The search covers 13 crystals that contain tin and stops at one whose band gap is 2.9 eV, within 0.1 eV. Calculations use MS2 in GPAW, one candidate per run. A prior relaxation with PBE provided the crystal structures for these calculations.

For all candidates, the mean atomic mass is known beforehand:

| candidate | mean atomic mass (u) |
|---|---|
| GeSnSeS (P4/mmm) | 75.59 |
| Si3Sn (R3m) | 50.74 |
| TiGe2SnO6 (R3m) | 40.78 |
| Si3SnO8 (Immm) | 27.58 |
| Si2GeSn (R3m) | 61.88 |
| CuAuSn2 (P-3m1) | 124.48 |
| MgZnSiSnO6 (R3) | 33.25 |
| Sn2SeS (R-3m) | 87.11 |
| SnPb3Te2S2 (P4/mmm) | 132.45 |
| Cs2SnPbBr6 (P4/mmm) | 107.12 |
| Ag3Sn (Cu3Au type) | 110.58 |
| RbSnIBr2 (P4/mmm) | 98.18 |
| Ba2TiSnO6 (Amm2) | 53.72 |

Earlier results for crystals that contain tin show that those with a higher mean atomic mass mostly have a smaller band gap. The search uses this to choose the next candidate. The first candidate is Ba2TiSnO6, with a band gap of 2.3 eV. The result is too low, so the next candidate has a lower mean atomic mass: TiGe2SnO6, with 40.78 u. It gives 1.7 eV. Contrary to the rule of thumb, TiGe2SnO6 lies further from the target, which shows that mean atomic mass alone does not decide. The search goes on. With the value too low, Si3SnO8 follows, with a lower mean atomic mass of 27.58 u. It yields 3.8 eV. Drawing a straight line through the last two results places the target near a mean atomic mass of 33.24 u. Next is MgZnSiSnO6 (33.25 u), which gives 2.9 eV. This crystal is the one that was looked for, and the search ends after four runs.